# What strain along [0001] under uniaxial stress gives TlFe3Te3 (P6_3/m) the density we want?

At which strain along [0001] under uniaxial stress does the density of TlFe3Te3 (P6_3/m) reach 8.31 g/cm³, give or take 0.01 g/cm³? Calculations with PBEsol in VASP can answer that. Only -1, 0, +1 and +2 % are available as settings for the runs.

At 0 %, the first calculation comes out at 8.27 g/cm³.

Physics gives a clear hint here, since stretching a crystal usually lowers its density. As the value so far is too low, the next step is -1 %, which yields 8.30 g/cm³.

That is close enough, and the search ends.